The question addressed is at which strain along [11-20] under uniaxial stress the uniaxial stress of VSiC2 (P3m1) reaches 1.69 GPa, within 0.30 GPa. This is answered by r2SCAN calculations in the unnamed code. The runs are limited to -1, -0.5, +0.5 and +1 %, and no other settings can be calculated.

A first run was made at -0.5 %, giving -1.72 GPa. It is known that more stretching needs more tensile stress. As the current value is too low, +1 % is chosen for the next run, and a value of 3.31 GPa is obtained.

Drawing a straight line through the last two results gives about +0.52 % for the target. At +0.5 %, the nearest setting available, 1.68 GPa was found. This agrees with the target of 1.69 GPa within the tolerance. The search is therefore completed, after three runs.